Using SevenNet 0.13.0 with SevenNet-0+D3(BJ), the Young's modulus is calculated for one candidate at a time, to find which of 10 crystals that contain zirconium has a value of 154 GPa, within 8 GPa.

For each candidate, the mean nearest-neighbour distance has been calculated before, and the values are given in the table below.

```
candidate            mean nearest-neighbour distance (Å)
Zr3HfO8 (C2/c)                                      2.08
Sc4Zr3O12 (R-3)                                     2.07
Ba3Zr2HfO9 (P4/mmm)                                 2.27
ZrGeO4 (Pmn2_1)                                     1.96
ZrHf2SnS8 (I-42m)                                   2.52
BaZr2O5 (C2/m)                                      2.12
La3YZr4O14 (R-3m)                                   2.16
ZrSe2 (CdI2 type)                                   2.69
Sr2ZrTiO6 (Amm2)                                    2.08
Zr3HfS8 (I-42m)                                     2.58
```

Among crystals that contain zirconium, the Young's modulus has mostly been found to decrease as the mean nearest-neighbour distance becomes larger in earlier results, so this helped decide which candidate to try next.

For the first candidate, BaZr2O5, the calculated Young's modulus is 130 GPa. This is too low, so the next candidate has a smaller mean nearest-neighbour distance: Sc4Zr3O12, with 2.07 Å. It gives 203 GPa. This is too high, so the next candidate has a larger mean nearest-neighbour distance: Zr3HfO8, with 2.08 Å. It gives 149 GPa. Since this lies within the tolerance, this crystal is the one being searched for.